At which pressure does the mean nearest-neighbour distance of Al3In3P2N4 (P3m1) reach 2.084 Å, within 0.002 Å? Answered by r2SCAN calculations in VASP 6.6.1. Runs are possible only at 0, 3, 6 and 9 GPa.

Run 1, at 3 GPa, gives 2.098 Å. Value too high. Because pressure usually brings the atoms closer together, the search moves to 6 GPa. Result: 2.083 Å. That meets the target of 2.084 Å within tolerance after two runs. Search complete. Interpolated between the runs, the setting for exactly 2.084 Å is about 5.80 GPa.